### Tuning the lattice parameter c of SiC (P6_3mc) by pressure

The question here is at which pressure the lattice parameter c of SiC (P6_3mc) comes within 0.0070 Å of 10.0843 Å. I answered it with PBE calculations in VASP 6.6.1. I can only run the calculation at the following settings: 0, 3, 6 and 9 GPa.

My first run was at 0 GPa, and the result is 10.1285 Å. The current value is too high. From physics, pressure usually shortens the lattice parameters. The next setting is therefore 6 GPa, and there the value is 10.0377 Å.

The linear estimate from the last two runs is about 2.9 GPa. I used 3 GPa, the nearest setting available, and it gives 10.0819 Å. That result lies close enough to the target of 10.0843 Å, and the search stops after three runs.